Finding the strain along [010] under uniaxial stress that gives Si3Ge3SnC (Cm) a chosen mean nearest-neighbour distance

The question is which strain along [010] under uniaxial stress brings the mean nearest-neighbour distance of Si3Ge3SnC (Cm) to 2.2197 Å, within 0.0006 Å. Calculations with PBE in GPAW 26.7.0 answer it. The available settings are -1.5, -0.75, 0, +0.75 and +1.5 %. No others can be run.

Run one is at -0.75 %. It gives 2.2168 Å. The value so far is too low. It is known that stretching a crystal usually moves its atoms apart. This points to 0 %. The run there gave 2.2195 Å. This is within the tolerance. The search ends.